The task is to pick out, from 14 crystals of the WC type, one that has a density of 9.951 g/cm³ within 0.300 g/cm³. We calculate the density for a single candidate at a time with SCAN, run in VASP 6.6.1. Before calculating anything, we collect the known mean atomic mass of every candidate in a table.

\begin{tabular}{lr}
\hline
candidate & mean atomic mass (u) \\
\hline
HfTe & 153 \\
CoAg & 83 \\
MoP & 63 \\
TaCu & 122 \\
TiC & 30 \\
MoAs & 85 \\
FeRu & 78 \\
RuW & 142 \\
MoN & 55 \\
GaN & 42 \\
TaN & 97 \\
TaP & 106 \\
WP & 107 \\
TaAs & 128 \\
\hline
\end{tabular}

Earlier work on crystals of the WC type shows a trend that helps here, since a higher mean atomic mass tends to come with a higher density. Following this trend, we can pick the next candidate more sensibly.

For TaCu, the first candidate, the result is 13.666 g/cm³. Since the result is too high, the next candidate should have a lower mean atomic mass. CoAg, at 83 u, gives 9.753 g/cm³. So this is the crystal we were looking for, with a result close enough to 9.951 g/cm³. The search took two runs.